At what strain along [010] under uniaxial stress does the volume per atom of ZnCd3SeS3 (Pm) reach 24.57 Å³, within 0.01 Å³? Calculations with Stillinger-Weber in LAMMPS answer this. Each run must use one of the listed settings. These are 0, +0.75, +1.5 and +2.25 %.

The first run, at 0 %, gives 24.29 Å³.

We know that stretching a crystal usually gives it more volume. The current value is too low. This points to +0.75 % as the next setting. The result is 24.39 Å³.

Next comes a linear estimate. The last two runs point to about +2.10 %. At +2.25 %, the closest setting, the result is 24.57 Å³.

Close enough. The target of 24.57 Å³ is reached, and the search ends after three runs.